We look for the biaxial strain in the (001) plane that brings the volume per atom of AgO (P4_2/mmc) to 14.243 Å³, to within 0.020 Å³, calculating with PBEsol in VASP 6.6.1. Calculations were possible only at -1.6, -0.8, 0, +0.8 and +1.6 %.

Our first run is at -1.6 %, and it comes out at 14.042 Å³. The value so far is too low. Since stretching a crystal usually gives it more volume, the next setting should lie on the side that corrects this, so we try 0 %, which gives 14.256 Å³.

The result is within the tolerance, so the search is complete after two runs in total. From interpolation between the runs, exactly 14.243 Å³ corresponds to roughly -0.097 %.